**Reaching a target band gap in TiO2 (Pnma) by varying the thickness of a film with (001) faces**

The task is to find the thickness of a film with (001) faces that brings the band gap of TiO2 (Pnma) to 2.633 eV, within 0.020 eV. Each run is an r2SCAN calculation in the unnamed code. Runs are available only at 4.5, 9, 13.5 and 18 Å.

We begin at 13.5 Å. The result is 3.079 eV. Too high so far. We cannot yet tell which way to move. The second run, at 4.5 Å, yields 2.624 eV. That result is close enough to the target of 2.633 eV. The search stops here.